### Dependence of the band gap of GaInSe2 (R3m) on number of layers

This section finds the number of layers giving GaInSe2 (R3m) a band gap of 1.14 eV, within 0.06 eV, using HSE06@PBE calculations in GPAW. The calculations use structures previously relaxed with PBE+D3(BJ). No runs are provided outside the set 1, 2, 3 and 4 layers.

The first run, at 1 layer, gives 2.35 eV. After the first run, at a boundary setting, the value exceeded the target. The search continues on the one remaining side with 2 layers, which yields 1.65 eV. Right direction, insufficient step. Next run at 3 layers: 1.34 eV. The value moved toward the target but did not reach it, so 4 layers is tried next. It gives 1.14 eV. This value meets the target within the tolerance, and the search is finished after four runs.